We search for the biaxial strain in the (100) plane that brings the volume per atom of MgZnO2 (P-4m2) to 11.96 Å³. The tolerance is 0.02 Å³. All runs use PBEsol in VASP 6.6.1. Runs are possible only at -1.6, -0.8, 0, +0.8 and +1.6 %.

A run at 0 % comes first. It gives 11.85 Å³. The current value is too low. The next setting follows from physics, because stretching a crystal usually gives it more volume. We choose +1.6 %. It yields 12.06 Å³. A straight line through the last two runs reaches the target at about +0.84 %. The nearest available setting is +0.8 %. It gives 11.95 Å³. The result lies within the tolerance. No further runs are needed.